At which thickness of a film with (001) faces does the ionisation energy of KNaTe (Pnma) come to 3.48 eV, within 0.02 eV? This was determined from PBEsol calculations in GPAW. Only the settings 4.6, 9.2, 13.9 and 18.5 Å are accessible in the present set of runs.

We started at 13.9 Å, which gives 3.56 eV.

To establish a direction after this too-high value, we calculated at 4.6 Å, obtaining 3.14 eV.

With the target bracketed by 4.6 Å and 13.9 Å, a run at the intermediate setting 9.2 Å yields 3.49 eV.

This lies within the tolerance, and the search for 3.48 eV ended after three runs.

For completeness, the table below gives every run described above in chronological order.

```
thickness (Å),ionisation energy (eV)
13.9,3.56
4.6,3.14
9.2,3.49
```